**Setting the uniaxial stress of ZnS (R3m) through the strain along [1-100] under uniaxial stress**

Goal: the strain along [1-100] under uniaxial stress at which ZnS (R3m) has a uniaxial stress of 0.8 GPa, within 0.1 GPa. Calculations with PBE in VASP 6.6.1. The settings are limited to -1, -0.5, +0.5 and +1 %.

Run 1, at -0.5 %, gives -0.4 GPa. More stretching needs more tensile stress. With the value too low, this points to +0.5 %, which gives 0.4 GPa.

A straight line through the last two runs reaches the target near +1.00 %. The nearest available setting is +1 %, which gives 0.9 GPa. The target of 0.8 GPa is met within tolerance, so the search stops here.